Here I looked for the strain along [001] under uniaxial stress that gives LiI (rock salt) a uniaxial stress of 0.67 GPa, allowing a deviation of 0.07 GPa. All runs used PBEsol in ABINIT. Since the calculations can only be done at -2, -1, +1 and +2 %, the question really comes down to which of these settings gets closest.

Starting at -2 %, the value is -0.82 GPa. The current result is too low, and more stretching needs more tensile stress. Putting those two together, the next setting to try was +1 %. It gave 0.35 GPa. A straight line through the last two runs reaches the target at about +1.8 %. The nearest setting available is +2 %, which gives 0.66 GPa. Since this is within the tolerance, the search is finished, with three runs in total.